The question is which of 16 crystals that contain gallium has a band gap of 1.573 eV, within 0.100 eV. We calculate the band gap for one candidate at a time, with PBE in Quantum ESPRESSO 7.5. Structural relaxation was done beforehand, with PBEsol.

The table below lists the mean atomic mass of each candidate, which is already known.

| candidate | structure | mean atomic mass (u) |
|---|---|---|
| Ga2O3 | R-3c | 37 |
| Sr2GaBiO6 | Fm-3m | 55 |
| GaInCu2Se4 | I-4 | 78 |
| Sc2GaN3 | P3m1 | 34 |
| Y3GaO6 | Cmc2_1 | 43 |
| Sc2Ga3BiN6 | P3m1 | 49 |
| Ga3AsPN | P3m1 | 55 |
| GaBAs2 | P-4m2 | 58 |
| YAl2Ga5O12 | R3 | 34 |
| Ga2Cu2SeS3 | Pc | 55 |
| Ga3InSb4 | P-4m2 | 101 |
| Ga3In3Sb2N4 | Cm | 71 |
| ScGa2InN4 | Pm | 44 |
| SrGa2 | P6/mmm | 76 |
| LaGa2 | P6/mmm | 93 |
| Al2GaIn3N6 | Cm | 46 |

Among crystals that contain gallium, a higher mean atomic mass mostly goes with a smaller band gap, as earlier results show. We use this to choose which candidate to calculate.

The first candidate is Sr2GaBiO6. Its band gap comes out as 0.000 eV.

The result is below the target. We therefore choose a candidate with a lower mean atomic mass, namely Sc2GaN3 (34 u), and obtain 2.341 eV.

A straight line through the two latest points gives a mean atomic mass of about 41 u. The nearest candidate left is Y3GaO6 (43 u), which gives 3.880 eV.

Against expectation, the value for Y3GaO6 moved away from the target. We keep in mind that the mean atomic mass is only a rough guide and carry on. We are above the target and go to a higher mean atomic mass: the calculation for Sc2Ga3BiN6, with a mean atomic mass of 49 u, yields 0.607 eV.

Linear estimate from the last two points: a mean atomic mass of about 47 u. The closest remaining candidate is Al2GaIn3N6, at 46 u, and it yields 0.737 eV.

Too low. The next candidate should have a lower mean atomic mass, so we take ScGa2InN4, whose mean atomic mass is 44 u. Result: 1.631 eV.

Hence this crystal is the one we set out to find, and the search ends.